The share of Sn replaced by C is to be found at which Si2Sn (I4_1/amd) has a mean nearest-neighbour distance of 2.190 Å, within 0.040 Å. Calculations are done with PET-OMat-S in UPET. The available settings are limited to 0, 25, 50, 75 and 100 %.

The search begins at 100 %, which gives 1.938 Å. An extreme setting was used first and produced a result below the target. Only one side of the range is left to search. 75 % gave 2.026 Å. A straight line through the two latest results meets the target at about 28 %. The setting 25 % is taken as nearest and gives 2.268 Å. The last two runs, joined by a straight line, point to about 41 %. At 50 %, the nearest available, 2.061 Å is obtained. The results of 25 % and 50 %, two neighbouring settings, lie on either side of 2.190 Å. Neither is within the tolerance, so no setting is found. The nearer result is that of 25 %, 2.268 Å. Interpolating linearly gives an estimate of about 34 %.